## Picking a crystal from the crystals that contain gallium by its band gap

Target: a band gap of 1.86 eV, within 0.08 eV, among 13 crystals that contain gallium. Calculations are PBE in FLEUR MaX-R8.1, one candidate per run. The crystal structures had been relaxed with PBEsol before these calculations.

The table below gives the mean atomic mass of each candidate, which I already had.

| candidate | structure | mean atomic mass (u) |
|---|---|---|
| Ga2PN | R3m | 46.1 |
| Al2GaInN4 | Pm | 36.8 |
| GaInGe | P6_3/mmc | 85.7 |
| AlGa2Sb3 | I-4m2 | 88.6 |
| Ga3AsP2 | P3m1 | 57.7 |
| GaCu3N | Pm-3m | 54.9 |
| ScGaP2 | P-4m2 | 44.2 |
| Al2GaN3 | I-4m2 | 27.6 |
| Ga2CO | P-6m2 | 41.9 |
| Sc2GaN3 | P6_3/mmc | 33.6 |
| GaInBiSb | R3m | 128.8 |
| ScGaInN3 | Cm | 45.3 |
| Mg2GaNi3 | R-3m | 49.1 |

Earlier results for crystals that contain gallium show that those with a higher mean atomic mass mostly have a smaller band gap. I use this to choose the next candidate.

The first candidate is Mg2GaNi3, and its band gap comes out as 0.00 eV. The result is below the target, so I picked Al2GaN3, with a lower mean atomic mass of 27.6 u. Result: 3.22 eV. The last two results point, along a straight line, to a mean atomic mass near 36.7 u. I ran Al2GaInN4, whose mean atomic mass is 36.8 u, and got 1.89 eV. This is within tolerance, so the search ends here after three runs.